Choosing the pressure that gives NbMoO5 (Amm2) a wanted mean nearest-neighbour distance

For NbMoO5 (Amm2), where does the mean nearest-neighbour distance hit 1.920 Å, to within 0.001 Å, as we vary the pressure? We find out with CHGNet 0.3.0 in the chgnet package. What we have to work with is a fixed set of settings, namely 0, 2, 4, 6 and 8 GPa.

Our opening run at 0 GPa yields 1.933 Å. The value so far is too high, and since pressure usually brings the atoms closer together, the next setting to try is 2 GPa, which gives 1.926 Å. Following a straight line through the last two results lands us near 3.7 GPa. Running at the closest setting, 4 GPa, we get 1.920 Å. So we have hit the target of 1.920 Å within the tolerance, and it took three runs in total.